## The in-plane stress of Nb2AlN (P6_3/mmc) as a function of biaxial strain in the (10-10) plane

We searched for the biaxial strain in the (10-10) plane that brought the in-plane stress of Nb2AlN (P6_3/mmc) to 7.900 GPa, to within 0.800 GPa, using HSE06 calculations in the unnamed code. Only a fixed set of settings was available for the simulations: -2.4, -1.2, +1.2 and +2.4 %.

The search began at −2.4 %, which gave −9.023 GPa. The value so far was too low. Since more stretching needs more tensile stress, the next run used +1.2 %, which gave 4.508 GPa.

A straight line through the last two runs reached the target at about +2.1 %. The nearest available setting was +2.4 %, which gave 7.774 GPa. That settled it. The result lay within the tolerance, and three runs had been enough.